**Identifying, among crystals of three elements, a crystal of given mean nearest-neighbour distance**

Which of 13 crystals of three elements has a mean nearest-neighbour distance of 2.58 Å, within 0.03 Å, is determined by calculating the mean nearest-neighbour distance of one candidate at a time with MACE-MPA-0+D3(BJ) in MACE.

The candidates and their known mean atomic mass are listed below.

| candidate | structure | mean atomic mass (u) |
|---|---|---|
| AlIn3O6 | R3 | 46.7 |
| PtSeS | P6_3mc | 102.0 |
| BeSnS2 | Cm | 48.0 |
| In8Se7S | R3m | 94.0 |
| AlIn2Se3 | P1 | 82.3 |
| AlInSe3 | R32 | 75.7 |
| LiAgCl2 | R-3m | 46.4 |
| ZrSiO4 | I4_1/a | 30.6 |
| Zn2NCl | Pna2_1 | 45.1 |
| Sc3GaO6 | R3 | 30.1 |
| In2Ge2O7 | Fd-3m | 44.3 |
| ScGa3O6 | R-3 | 35.0 |
| NaCrF4 | Cmmm | 25.2 |

For crystals of three elements, earlier results indicate that the mean nearest-neighbour distance is mostly larger where the mean atomic mass is higher. This trend is used to select the next candidate.

The first candidate is NaCrF4, with a calculated mean nearest-neighbour distance of 1.99 Å. As the result lies below the target, AlInSe3 is chosen next for its higher mean atomic mass of 75.7 u. It yields 2.58 Å. With this result the target of 2.58 Å is met within the tolerance, and the search among the crystals ends here.